We want the biaxial strain in the (0001) plane at which Si4SnC5 (R3m) has a density of 4.10 g/cm³, with a tolerance of 0.02 g/cm³. Each run is a PET-OMAD-S+D3(BJ) calculation in UPET 0.3.1. The available settings are -1.5, 0, +1.5 and +3 %. Values between them cannot be run.

The first setting tried is 0 %, which gives 4.32 g/cm³. At this point the result is too high. It is known that stretching a crystal usually lowers its density. Applying this, the next setting is +1.5 %, and the run gives 4.21 g/cm³. The linear estimate from the last two runs is about +3.0 %. At +3 %, the nearest available setting, the result is 4.10 g/cm³. No further runs are needed, because this value is within the tolerance. In total, the search took three runs.